Finding the pressure at which Ni3B (Pnma) reaches a chosen lattice parameter c

For Ni3B (Pnma), the question is what pressure gives a lattice parameter c of 4.2585 Å, within 0.0030 Å. Runs at different settings were calculated in VASP with LDA. It should be kept in mind that runs are possible only at 0, 3, 6 and 12 GPa.

The value at 0 GPa, the first setting tried, is 4.2881 Å. The current result is too high. From physics it is known that pressure usually shortens the lattice parameters. Following this, the next run used 6 GPa and gave 4.2595 Å. This meets the target of 4.2585 Å within the tolerance, and the search ends.